Among 13 crystals of three elements, the search looks for one with a maximum zone-centre phonon frequency without LO shift of 676.2 cm⁻¹, within 20.0 cm⁻¹. Each candidate is calculated separately with MACE-MPA-0 in MACE. The table below gives the known mean atomic mass for every candidate.

\begin{tabular}{lrr}
\hline
candidate & structure & mean atomic mass (u) \\
\hline
TiMo3N2 & Imm2 & 60.6 \\
Nb3Ge4Sn & Pmm2 & 86.0 \\
HfTa3O8 & Cmmm & 70.8 \\
Mg2ZrO4 & spinel & 29.1 \\
Co3Ni3Pd2 & Pm & 70.7 \\
HfGeO3 & Amm2 & 59.8 \\
TiCr3Si4 & R3 & 39.5 \\
TiTaO4 & P-4m2 & 48.8 \\
LuSbO4 & I4\_1/a & 60.1 \\
Au3PdSn4 & P-3m1 & 146.5 \\
Mg6CuO7 & R-3m & 23.0 \\
NiPd2Sn & Heusler & 97.6 \\
HfW3Si5 & Cm & 96.7 \\
\hline
\end{tabular}

In crystals of three elements, the maximum zone-centre phonon frequency without LO shift is mostly lower when the mean atomic mass is higher, as earlier results show. The search uses this trend to pick candidates.

Calculation of TiMo3N2 comes first and gives 511.9 cm⁻¹. With the value too low, Mg2ZrO4 follows, with a lower mean atomic mass of 29.1 u. It yields 689.0 cm⁻¹. This crystal is the one that was looked for, and the search ends after two runs.